Let's find, for YSc6InN8 (C2/m), the pressure at which the lattice parameter b is 4.5032 Å, allowing 0.0040 Å either way. The calculations are done with PBEsol in SIESTA 5.4.2. Our options for the calculation are 0, 3, 6, 9 and 12 GPa. Any answer has to be one of these.

The first run, at 0 GPa, gives 4.5693 Å. With the value too high, and given that pressure usually shortens the lattice parameters, the next setting to try is 3 GPa. It gives 4.5455 Å. Drawing a straight line through these two points, the target falls at roughly 8.3 GPa. We go to 9 GPa, the closest setting we can use, and get 4.5040 Å. This one meets the target, since 9 GPa gives 4.5040 Å, and we needed three runs to get there.